### Tuning the mean nearest-neighbour distance of Ag (fcc) by thickness of a film with (001) faces

We want the thickness of a film with (001) faces at which Ag (fcc) has a mean nearest-neighbour distance of 2.7982 Å, to within 0.0020 Å. To find it we run LDA in the unnamed code at several settings. Runs are possible only at 4, 8, 12 and 16 Å.

Our first setting is 16 Å. It gives 2.8133 Å.

With the first run at an end of the range and its value too high, there is just one side left to search. Next in line is 8 Å, giving 2.7994 Å. That is within the tolerance, so the search ends here.